Target: a minimum direct gap of 0.781 eV, with a tolerance of 0.100 eV, from a pool of 11 crystals that contain barium. We calculate candidates one by one with r2SCAN in the unnamed plane-wave code.

We already have the formation energy for all candidates from earlier calculations. Here they are.

```json
[
  {"candidate": "BaSr3Nb2Al2O12", "structure": "I4mm", "formation energy (eV/atom)": -3.2178},
  {"candidate": "Ba2TiPbO6", "structure": "Amm2", "formation energy (eV/atom)": -2.6474},
  {"candidate": "Ba3Zr2PbO9", "structure": "P-3m1", "formation energy (eV/atom)": -3.0447},
  {"candidate": "Ba4MgZr5O15", "structure": "Cmmm", "formation energy (eV/atom)": -3.4216},
  {"candidate": "BaMgF4", "structure": "Cmc2_1", "formation energy (eV/atom)": -4.0167},
  {"candidate": "Ba3In2Se3O3", "structure": "Imm2", "formation energy (eV/atom)": -1.8195},
  {"candidate": "Ba2ZrTiO6", "structure": "Pmm2", "formation energy (eV/atom)": -3.4966},
  {"candidate": "Ba2Cu2O3", "structure": "C2/m", "formation energy (eV/atom)": -1.8356},
  {"candidate": "Ba3SrNb2O9", "structure": "P-3m1", "formation energy (eV/atom)": -3.1793},
  {"candidate": "BaSrHfSnO6", "structure": "Pmmm", "formation energy (eV/atom)": -3.0577},
  {"candidate": "BaSc2ZrO6", "structure": "P4/mmm", "formation energy (eV/atom)": -3.1770}
]
```

In earlier results for crystals that contain barium, the minimum direct gap was mostly smaller where the formation energy was higher. This tells us which candidate to try next. Starting with Ba2Cu2O3, we get 2.369 eV. Since that is too high, we choose Ba3In2Se3O3, with a higher formation energy of -1.8195 eV/atom, and obtain 0.786 eV. This is the crystal we were after, found after two runs.